Searching crystals of four elements for a target volume per atom

This record asks which of 8 crystals of four elements has a volume per atom of 12.25 Å³, to within 0.30 Å³. The volume per atom is calculated for one candidate at a time with PBEsol in VASP. Each candidate's mean atomic mass, known in advance, is as follows.

| candidate | structure | mean atomic mass (u) |
|---|---|---|
| Nb3GeSnC3 | Pm | 63.26 |
| Nb4SiGe2Sn3 | Imm2 | 90.11 |
| Nb3Pd4WSi4 | Pm | 83.38 |
| Sr2NbFeO6 | P4/mmm | 42.00 |
| CdSn2Pb3Se6 | Cmmm | 120.44 |
| TiTaW2Mo4 | P4/mmm | 122.54 |
| NaPtRhBi | F-43m | 132.49 |
| MgZr2ZnO6 | Cm | 36.81 |

Earlier work on crystals of four elements suggests that their mean atomic masses and volumes per atom mostly rise together, a higher mean atomic mass going with a larger volume per atom. That guided the selection here. Starting with TiTaW2Mo4, the calculated volume per atom is 15.63 Å³. With the result too high, the next choice is Nb4SiGe2Sn3, which has a lower mean atomic mass (90.11 u). The calculation gives 20.56 Å³. Against expectation, Nb4SiGe2Sn3 took the result away from the target. Clearly more than mean atomic mass is involved. The search proceeds with the remaining candidates. As the result exceeds the target, the next candidate has a lower mean atomic mass. MgZr2ZnO6 (36.81 u) yields 10.92 Å³. Draw a straight line through the last two results. It reaches the target near a mean atomic mass of 44.16 u. The closest remaining candidate is Sr2NbFeO6 (42.00 u), and it gives 12.15 Å³. Target reached: Sr2NbFeO6 gives 12.15 Å³, after four runs in total.